### A worked example: biaxial strain in the (001) plane and the minimum direct gap of InHF2 (P4/mmm)

For InHF2 (P4/mmm), we look for the biaxial strain in the (001) plane that gives a minimum direct gap of 2.273 eV (within 0.030 eV). Calculations with PBE in Quantum ESPRESSO 7.5 will tell us. Keep in mind that we cannot pick any setting we like. Runs exist for -1.5, 0, +1.5 and +3 % and nothing else.

Our starting point is 0 %. There the value is 2.097 eV. The result lies below the target. One run gives no direction, so we test +1.5 %. That gives 1.930 eV. A linear estimate from the last two runs puts the target near -1.6 %. We take the closest setting we have, -1.5 %. The result is 2.265 eV. This is within the tolerance, and the search ends. In total we made three runs.